To find which of 13 crystals that contain antimony has a volume per atom of 16.77 Å³ within 0.80 Å³, we run PET-OMat-S calculations in UPET, one candidate at a time.

We already know the mean atomic mass of each candidate, collected in the table below.

| candidate | mean atomic mass (u) |
|---|---|
| Y4AlGaSb6 (Pm) | 98.57 |
| Al5Sb2As2P (R3m) | 55.92 |
| ScTiSb2O6 (Pmm2) | 43.23 |
| SbNO (P2_1/c) | 50.59 |
| BaCd2Sb2 (P-3m1) | 121.13 |
| AlSbN2 (Pmc2_1) | 44.19 |
| AlGa6InSb8 (F-43m) | 95.89 |
| Ti3SbO2 (P-3m1) | 49.56 |
| NaHf2SbO6 (I-42m) | 59.77 |
| Mg6SbAs3 (R-3m) | 49.24 |
| In8Sb3As5 (Pmm2) | 103.65 |
| AlGa5Sb6 (R3) | 92.18 |
| Al2In6SbN7 (Cm) | 60.17 |

For crystals that contain antimony, a higher mean atomic mass has mostly gone along with a larger volume per atom in earlier results. That trend guides which candidate to try.

First up is SbNO, which gives 12.25 Å³. The value falls short, so we move to Al2In6SbN7, with a higher mean atomic mass of 60.17 u, and obtain 16.43 Å³. This crystal fits the target of 16.77 Å³, which ends the search.